The pressure at which AlIn5P6 (P-4m2) reaches the target lattice parameter a

At which pressure does the lattice parameter a of AlIn5P6 (P-4m2) reach 4.0805 Å, within 0.0050 Å? Calculations with PBEsol in GPAW are used to find out. Calculations are available only at 0, 1.5, 3 and 6 GPa.

A first calculation at 6 GPa yields 4.0102 Å.
The current result is too low, and pressure usually shortens the lattice parameters. This points to 1.5 GPa as the next setting. The run there gives 4.0777 Å.
With the target at 4.0805 Å, the result falls within the tolerance. The search therefore stops.